### Adjusting the biaxial strain in the (11-20) plane to obtain a chosen in-plane stress for FeBC (P6_3mc)

The aim is to find the biaxial strain in the (11-20) plane at which the in-plane stress of FeBC (P6_3mc) reaches 1.956 GPa, within 0.300 GPa. Calculations with PET-OMat-S in UPET are used to answer this. Runs can be performed at -1, -0.5, +0.5 and +1 %, and at no settings in between.

The first run, at -1 %, gives -2.537 GPa.
At this point the result is too low. It is known that more stretching needs more tensile stress. This points the search toward +0.5 %, where the value is 1.891 GPa.
Since this falls within the tolerance, the search is finished.